Searching among crystals that contain aluminium for a prescribed effective electron mass

Which of 11 crystals that contain aluminium has an effective electron mass of 0.227 mₑ, within 0.020 mₑ? Calculations with rSCAN in VASP answer this, one candidate at a time. Before these calculations were made, the structures had been relaxed with a different method, PBE. The table below gives the minimum direct gap of every candidate, taken from earlier calculations.

```
candidate           minimum direct gap (eV)
AlGaSbAs (R3m)                        0.629
Al3BiO6 (Pm)                          0.715
Al3GaB2As6 (Cm)                       0.580
GaAlSb2 (Cm)                          0.878
Al3GaO6 (Pm)                          3.810
ScAlO3 (P3m1)                         3.934
Al2Ga3InN6 (P3m1)                     1.249
Al3Ga2Sb4As (Imm2)                    0.810
Al2SbAs (R3m)                         0.776
AlGa2Sb2P (Imm2)                      0.452
LaLuAl2O6 (P4/mmm)                    4.184
```

For crystals that contain aluminium, earlier results suggest a simple guide: a larger minimum direct gap usually comes with a larger effective electron mass. The choice of candidates follows this rule.

The search starts with Al2SbAs, and the result is 0.117 mₑ.

Being too low, this points towards a larger minimum direct gap. The candidate GaAlSb2, with a minimum direct gap of 0.878 eV, gives 0.133 mₑ.

The value is below the target, and the next candidate is therefore Al2Ga3InN6, whose minimum direct gap of 1.249 eV is larger. Its result is 0.217 mₑ.

With this value inside the tolerance, the crystal in question has been found.